Task: find which of 10 crystals of space group P4/mmm that contain nitrogen had a volume per atom of 15.45 Å³, within 0.20 Å³. The volume per atom was calculated with PBE in VASP 6.6.1, one candidate at a time.

Listed below is the mean atomic mass of each candidate, known in advance.

```
candidate  mean atomic mass (u)
ScAl3N4                    22.7
Zn2N                       48.3
ZrTiN                      51.0
CrRuB2N                    37.7
LaScN2                     53.0
ScGaN                      42.9
Ti2NO                      31.4
Mg2Si3N                    24.5
Al3B2N                     19.4
Zn4SiN                     50.6
```

The next candidate was chosen using earlier results for crystals of space group P4/mmm that contain nitrogen, in which a higher mean atomic mass mostly came with a larger volume per atom. Run 1 was on ScGaN. The volume per atom came to 14.34 Å³. Since the value was too low, the next candidate needed a higher mean atomic mass. Zn4SiN, at 50.6 u, was run and gave 14.93 Å³. Result too low. Moved to a higher mean atomic mass with LaScN2 (53.0 u): 15.49 Å³. The value fell within the tolerance, so the search ended with this crystal.